Among 11 crystals that contain phosphorus, we look for one whose elastic constant C13 comes to 34.8 GPa within 2.0 GPa, calculating the elastic constant C13 with PBEsol in VASP for one candidate after another. For each of the candidates, the mean nearest-neighbour distance has been determined in previous calculations. The values are as follows.

```
candidate,structure,mean nearest-neighbour distance (Å)
Zn2PI,P3m1,2.3965
MgZnPI,P3m1,2.4414
Ca2PBr,P-6m2,2.8512
Al3As2P,I-4m2,2.4200
RbAu3PBr,P3m1,2.5620
Ga2CuPS2,I-4m2,2.2980
In5AsP4,I-4,2.5541
Al5Sb2P3,I-4m2,2.4507
GaIn4As4P,R3m,2.5479
In4AsP3,P3m1,2.5586
Al3CuP2Se2,P-4m2,2.3726
```

Earlier results for crystals that contain phosphorus show that those with a larger mean nearest-neighbour distance mostly have a lower elastic constant C13. This guides the choice among the candidates.

The search starts with Ga2CuPS2, and the result is 67.9 GPa. The value is above the target, and the next candidate is therefore In5AsP4, whose mean nearest-neighbour distance of 2.5541 Å is larger. Its result is 50.9 GPa. Taking the last two results as lying on a straight line, one expects the target near a mean nearest-neighbour distance of 2.7966 Å. We therefore calculate Ca2PBr, whose mean nearest-neighbour distance of 2.8512 Å is the closest left, and obtain 9.4 GPa. As the last result is too low, we move to RbAu3PBr, whose mean nearest-neighbour distance is smaller at 2.5620 Å, and obtain 10.1 GPa. Since the result falls short of the target, we turn to a smaller mean nearest-neighbour distance and take In4AsP3, with 2.5586 Å, which gives 34.6 GPa. With this value inside the tolerance, the crystal in question has been found.